Task: find the biaxial strain in the (111) plane at which the strain normal to the plane of Ge (diamond) reaches -0.28 %, within 0.05 %. Calculations use PET-OMat-S in UPET. We can run at -1.6, -0.8, +0.8 and +1.6 % and at no other setting.

Run 1 at +1.6 % gives -0.54 %. The value so far is too low. Since a crystal that is stretched in a plane usually gets thinner across it, the next setting is +0.8 %. It gives -0.28 %. The result is close enough to -0.28 %. The search ends here, after two runs.